For HfCu2P2 (P-3m1), we search for the biaxial strain in the (0001) plane that brings the density to 8.08 g/cm³. A result within 0.01 g/cm³ counts as a match. The method is r2SCAN, and the program is the unnamed code. The runs are limited to -1.5, -1, -0.5 and 0 %.

We begin with a run at 0 %. It gives 8.03 g/cm³.

The value so far is too low. We know that stretching a crystal usually lowers its density. So the next run used -1 %. It gave 8.14 g/cm³.

We draw a straight line through the last two results. It meets the target at about -0.45 %. So we run at -0.5 %, the closest available setting, and get 8.08 g/cm³.

So the target of 8.08 g/cm³ is met within the tolerance. It took three runs.